# Mean nearest-neighbour distance of LaAl2BiO6 (P4_2/mcm) as a function of pressure

At which pressure does LaAl2BiO6 (P4_2/mcm) attain a mean nearest-neighbour distance of 2.008 Å, within a tolerance of 0.002 Å? Calculations with PET-OMAD-S in UPET are used to answer this. The set of admissible settings is restricted to 0, 4, 8, 12 and 16 GPa.

Starting at 0 GPa, the value obtained is 2.021 Å. At this stage the result is too high. It is known that pressure usually brings the atoms closer together. The search therefore moves to 8 GPa, where the calculated value is 1.995 Å. From the last two points, a linear estimate puts the target at roughly 4.0 GPa. Using 4 GPa, the nearest available setting, the calculation gives 2.007 Å. This value agrees with the target of 2.008 Å within the tolerance, so no further run is required.